### Adjusting pressure to reach a target lattice parameter a in TaNbMo2S8 (P-6m2)

Goal: find the pressure at which the lattice parameter a of TaNbMo2S8 (P-6m2) equals 3.2387 Å to within 0.0020 Å. Method: r2SCAN+D3(BJ) calculations in VASP 6.6.1. The available settings are 0, 1, 2 and 4 GPa. Values between them cannot be run.

The first run, at 0 GPa, gives 3.2492 Å. The next run uses 1 GPa and gives 3.2395 Å. This choice follows from two facts: the value so far is too high, and pressure usually shortens the lattice parameters. No further runs are needed, because this value is within the tolerance. In total, the search took two runs.